## Finding the thickness of a film with (110) faces at which SnSe2 (I-42d) reaches a given band gap

The problem is to find the thickness of a film with (110) faces at which the band gap of SnSe2 (I-42d) reaches 1.155 eV, within 0.009 eV. Calculations with PW91 in PySCF are used to answer it. Before these calculations, the structures were relaxed with a different method, PBE. Only the settings 8.9, 13.4, 17.8 and 22.3 Å may be used for runs. Intermediate values are not accessible.

The first run, at 8.9 Å, gives 1.239 eV. The first run was made at the extreme setting, and the value obtained is too high. Only settings on one side remain, so 17.8 Å is taken next. It gives 1.101 eV.

The runs at 8.9 Å and 17.8 Å bracket the target. A calculation at 13.4 Å, between these two, gives 1.156 eV. This agrees with the target within the tolerance, and the search concludes.